The task is to find, among 9 films with (010) faces, a crystal whose ionisation energy is 4.86 eV within 0.03 eV. I run PBE in GPAW for one candidate after another. For each candidate, the band gap is known from earlier work, and I collect the values in the following table.

```
candidate,crystal structure,film,band gap (eV)
BaAl2Si2(010),Pnma,8.5 Å,0.4
SiGe2Pb(010),Cm,4.2 Å,0.4
Ga2Se3(010),Cc,18.0 Å,1.2
Sc2GeTe2Se2(010),Imm2,8.7 Å,0.7
GeSnTeS(010),Cm,6.3 Å,0.5
ZrGeO4(010),P2_1/m,5.6 Å,3.4
Si3Ge(010),Imm2,"6.4 Å, H-capped",0.9
Al3Ga2Sb5(010),Cm,8.8 Å,0.8
Na2LaLuS4(010),C2/m,10.1 Å,2.1
```

In earlier results for films with (010) faces, the band gap and the ionisation energy mostly rise together: a larger band gap usually means a higher ionisation energy. I let this guide the search. My first calculation is for Ga2Se3(010), which gives 5.45 eV. This is too high, so I take a crystal with a smaller band gap next: GeSnTeS(010), whose band gap is 0.5 eV. It gives 4.66 eV. By a straight line through the two latest results, the target should lie at a band gap near 0.7 eV. The remaining crystal closest to this is Sc2GeTe2Se2(010) (0.7 eV). Its result is 4.85 eV. This is the crystal I was after, which ends the search.